### Selecting from crystals that contain potassium by bulk modulus

Runs with PET-MAD-S 1.6 in UPET 0.3.1 are used to find a crystal with a bulk modulus of 21.82 GPa, within 2.00 GPa. There are 9 crystals that contain potassium to choose from, and they are calculated one at a time.

The volume per atom of each candidate is known from earlier calculations. The table lists these values.

| candidate | volume per atom (Å³) |
|---|---|
| KYF4 (R-3m) | 15.9 |
| K3Mg2CdF9 (P-3m1) | 13.8 |
| KSn2AsBr2 (P-6m2) | 31.0 |
| K6NbVSe8 (R3) | 31.9 |
| CsKPt4Se6 (R3m) | 27.6 |
| KGaF4 (I-4m2) | 15.7 |
| K5Ba2Sb3 (I4/mmm) | 44.3 |
| KSnPBr2 (P-6m2) | 31.8 |
| K6NbAsSe8 (R3) | 32.1 |

For crystals that contain potassium, earlier results link volume per atom and bulk modulus. A higher value of one mostly comes with a lower value of the other. The choice of candidates follows this.

A first calculation for K6NbAsSe8 yields a bulk modulus of 16.69 GPa. This is below the target. The next crystal is KSn2AsBr2, whose volume per atom of 31.0 Å³ is smaller. It gives 30.62 GPa. The target is lower than this. A larger volume per atom is needed. K6NbVSe8, with 31.9 Å³, yields 17.62 GPa. The value is below the target. The next candidate should have a smaller volume per atom. KSnPBr2 has 31.8 Å³, and it gives 28.64 GPa. The volume per atom of the wanted crystal is expected between 31.8 Å³ and 31.9 Å³. This follows from the results so far and the rule used in the search. No untried candidate falls between these values. The search closes after four runs. The nearest result is that of K6NbVSe8, at 17.62 GPa.